Our task is to find the pressure at which LaIn2SbO6 (P-3m1) has a mean nearest-neighbour distance of 2.157 Å, within 0.001 Å. Calculations with PBEsol, run in GPAW 26.7.0, will answer it. Only the settings 0, 1.5, 3 and 6 GPa are open to calculation, and no values in between can be tried.

Starting at 0 GPa, we find 2.164 Å. So far the value is too high. Physics gives a clear hint here: pressure usually brings the atoms closer together. Following that hint, we move to 3 GPa and obtain 2.150 Å. A linear estimate from the last two runs puts the target near 1.5 GPa. The nearest setting we can use is 1.5 GPa, and it gives 2.157 Å. This result lies within the tolerance, which completes the search.